Shear modulus as a selection criterion within crystals of space group Pc

We searched 17 crystals of space group Pc for one with a shear modulus of 40 GPa, to within 3 GPa. Candidates were calculated one after the other with PET-OMat-S in UPET 0.3.1.

For each candidate, the mean nearest-neighbour distance is already known from earlier calculations, as listed below.

\begin{tabular}{lr}
\hline
candidate & mean nearest-neighbour distance (Å) \\
\hline
AlGa2InSb4 & 2.714 \\
ZrHf2BCN & 2.303 \\
CoNi2Cu4Ir & 2.514 \\
Mg2SiGeN4 & 1.854 \\
CeYZn2Cu2P4 & 2.480 \\
GaIn2SbAsP & 2.574 \\
Mg2GeSnN4 & 1.985 \\
Al3Ga3Sb4As2 & 2.586 \\
TaNbSbAs & 2.685 \\
HfTiS4 & 2.450 \\
Ti3MoN2 & 2.047 \\
Mg2SiSnN4 & 1.918 \\
AlBSbAs & 2.272 \\
ZnSiSbAs & 2.472 \\
Zn2SiSnN4 & 1.875 \\
Na2AlGaTe4 & 2.767 \\
AlGaInAs3 & 2.509 \\
\hline
\end{tabular}

Among crystals of space group Pc, a larger mean nearest-neighbour distance mostly goes with a lower shear modulus, according to earlier results. This guides which candidate to try next. A first calculation for GaIn2SbAsP gives 22 GPa. Since the result is too low, we moved to a smaller mean nearest-neighbour distance and calculated HfTiS4 (2.450 Å), obtaining 41 GPa. The target of 40 GPa is met by HfTiS4, with 41 GPa. The search needed two runs.